Question: which of 12 crystals of four elements has a mean nearest-neighbour distance of 2.2623 Å, within 0.0300 Å? We calculate the mean nearest-neighbour distance with PBE in VASP 6.6.1, one candidate at a time.

The mean atomic mass is known for all candidates. Here it is:

| candidate | structure | mean atomic mass (u) |
|---|---|---|
| CdSiSbN | P3m1 | 69 |
| Y2GaInO6 | P-6m2 | 46 |
| NaLiICl | R3m | 48 |
| MnInNiAg | P4mm | 84 |
| Al4NiCu2Ru | Cmmm | 49 |
| Mn2CoCuSn2 | P-6m2 | 78 |
| Hf4Ni4SiGe3 | P-43m | 100 |
| Zr2Pt2SiGe | R3m | 112 |
| Y2AlBN4 | Cm | 34 |
| SrScGaO4 | I4mm | 38 |
| YSc2InN4 | I-4m2 | 44 |
| MgCd2Cu3O6 | P3m1 | 45 |

In earlier results for crystals of four elements, mean atomic mass and mean nearest-neighbour distance mostly rise together: a higher mean atomic mass, a larger mean nearest-neighbour distance. That tells us where to look.

Mn2CoCuSn2 first. Its mean nearest-neighbour distance is 2.5952 Å.

The result is above the target, so we move to a lower mean atomic mass. Al4NiCu2Ru has 49 u and gives 2.5498 Å.

Since that is too high, we pick a crystal with a lower mean atomic mass, namely Y2AlBN4 at 34 u. It gives 1.7814 Å.

The last two results, on a straight line, point to a mean atomic mass of about 43 u. YSc2InN4 is closest with 44 u and gives 2.2637 Å.

That settles it. This crystal is the one looked for.